We searched 9 crystals that contain cadmium for one with an elastic constant C33 of 96.3 GPa, within 2.0 GPa, calculating the elastic constant C33 of each candidate in turn with Stillinger-Weber in LAMMPS.

Before the search began, we collected the volume per atom of each candidate from earlier calculations, as shown in the table.

| candidate | structure | volume per atom (Å³) |
|---|---|---|
| Cd8Te4Se3S | P3m1 | 30.328 |
| Cd4Te3Se | P-4m2 | 32.339 |
| Zn5CdTeS5 | P3m1 | 22.030 |
| Cd3Hg3TeS5 | P3m1 | 26.309 |
| ZnCd4Te5 | R3m | 32.733 |
| ZnCd5Se4S2 | P3m1 | 25.830 |
| Zn2CdS3 | P6_3mc | 21.354 |
| Zn2Cd3Te5 | R3m | 31.573 |
| Cd3TeS2 | I-4m2 | 27.608 |

Earlier results for crystals that contain cadmium showed that those with a larger volume per atom mostly had a lower elastic constant C33, and this guided the choice of candidates.

The first candidate was Cd8Te4Se3S, whose elastic constant C33 came out at 88.1 GPa. Because the last result was too low, Cd3TeS2, with a smaller volume per atom of 27.608 Å³, was calculated next and gave 88.8 GPa. Since the value was too low, the next candidate had a smaller volume per atom. This was Cd3Hg3TeS5, with a volume per atom of 26.309 Å³, and it gave 104.3 GPa. The search ended without a match. From the results so far and the rule that guided the search, the wanted crystal was expected to have a volume per atom between 26.309 Å³ and 27.608 Å³, but none of the untried candidates fell in that range. The closest result was that of Cd3TeS2, at 88.8 GPa.